**Screening crystals that contain aluminium by basal-plane lattice thermal conductivity at 300 K**

Here is the search for a basal-plane lattice thermal conductivity at 300 K of 72.4 W/(m K), within 2.0 W/(m K), among 11 crystals that contain aluminium. The basal-plane lattice thermal conductivity at 300 K was calculated for one candidate at a time, with r2SCAN in the unnamed plane-wave code. For guidance, the table below gives the known mean atomic mass of each candidate.

```json
[
  {"candidate": "AlGaIn2Sb4", "structure": "R3m", "mean atomic mass (u)": 102},
  {"candidate": "Al2GaIn2Sb5", "structure": "R3m", "mean atomic mass (u)": 96},
  {"candidate": "Al3Ga2As5", "structure": "I-4m2", "mean atomic mass (u)": 60},
  {"candidate": "Al2Ga4Sb3As3", "structure": "P3m1", "mean atomic mass (u)": 77},
  {"candidate": "LiAlO2", "structure": "P4_12_12", "mean atomic mass (u)": 16},
  {"candidate": "AlIn3P4", "structure": "P3m1", "mean atomic mass (u)": 62},
  {"candidate": "AlIn4As2P3", "structure": "R3m", "mean atomic mass (u)": 73},
  {"candidate": "GaAl3N4", "structure": "R3m", "mean atomic mass (u)": 26},
  {"candidate": "AlGa5As2P4", "structure": "P3m1", "mean atomic mass (u)": 54},
  {"candidate": "Al3Ga2InP6", "structure": "P3m1", "mean atomic mass (u)": 43},
  {"candidate": "Al2GaIn2N5", "structure": "R3m", "mean atomic mass (u)": 42}
]
```

Within crystals that contain aluminium, earlier results point to a lower basal-plane lattice thermal conductivity at 300 K for those with a higher mean atomic mass in most cases, so I used that as a guide.

1. First up was AlGa5As2P4, at 33.1 W/(m K).
2. Since the result is below the target, I picked GaAl3N4, whose mean atomic mass is lower, at 26 u. It came out at 168.6 W/(m K).
3. Fitting a straight line to the last two results gives a mean atomic mass of 46 u or so for the target. Among the rest, Al3Ga2InP6 is closest at 43 u, and its value came to 45.3 W/(m K).
4. Going by a straight line through the last two results, the target should lie at a mean atomic mass near 39 u. I chose Al2GaIn2N5 (42 u), the closest of those not yet tried, and got 79.0 W/(m K).

No luck, I'm sorry to say. The search is done, and whilst the results and the guiding rule suggest a mean atomic mass somewhere from 42 u to 43 u, there isn't an untried candidate within those bounds. Of everything tested, Al2GaIn2N5 came nearest, at 79.0 W/(m K).